This part looks for a crystal among 11 crystals that contain phosphorus whose band gap is 1.115 eV, with a tolerance of 0.060 eV. Candidates are calculated one after the other with HSE06, using VASP. Before these calculations, the crystal structures were relaxed with r2SCAN, which is another method.

Each candidate's mean atomic mass is known in advance and appears in the table below.

```
candidate   structure  mean atomic mass (u)
Ga2InSbP2        Imm2                  73.0
Ga3SbAsP           Cm                  72.8
Y4P2Te3         P-43m                  88.9
Al3AsP2         P-4m2                  36.3
Al4InSb2P3         Cm                  55.9
Ga3BP2N2        P-4m2                  38.7
AlIn3SbP3        Pmm2                  73.3
Al2GaAsP2       I-4m2                  43.4
Nb2As3P            Cm                  73.6
Al3AsP2         I-4m2                  36.3
In8AsP7            Cm                  75.6
```

For crystals that contain phosphorus, previous calculations suggest that a higher mean atomic mass usually goes together with a smaller value of the band gap. The search made use of this trend.

The search starts with Nb2As3P, which gives 0.000 eV. Since the result is below the target, a crystal with a lower mean atomic mass is chosen next. This is Ga3BP2N2, whose mean atomic mass is 38.7 u, and it gives 1.089 eV. Since this lies within the tolerance, this crystal is the one being searched for.